Screening crystals of space group C2/m for a target minimum direct gap

The aim is to identify which of 8 crystals of space group C2/m has a minimum direct gap of 3.840 eV, within 0.100 eV. The minimum direct gap is calculated for one candidate at a time, using LAK in VASP. The crystal structures used in these calculations had previously been relaxed with rev-vdW-DF2. The table below gives the known mean atomic mass of every candidate.

```
candidate  mean atomic mass (u)
B2SbN3                       31
Sn2OF2                       58
ZrSn2Se6                     89
ZrSnS4                       56
AlB2N3                       15
PtSn3Se8                     99
PbHClO                       65
AlBN2                        16
```

Among crystals of space group C2/m, a higher mean atomic mass has mostly been found together with a smaller minimum direct gap in earlier results, and the search is directed accordingly.

1. ZrSnS4 is taken as the first candidate. The calculated minimum direct gap is 0.997 eV.
2. Since the result falls short of the target, the next candidate should have a lower mean atomic mass. AlB2N3, at 15 u, is selected and yields 3.777 eV.

The value agrees with the target of 3.840 eV within the tolerance, so this crystal is the one being looked for.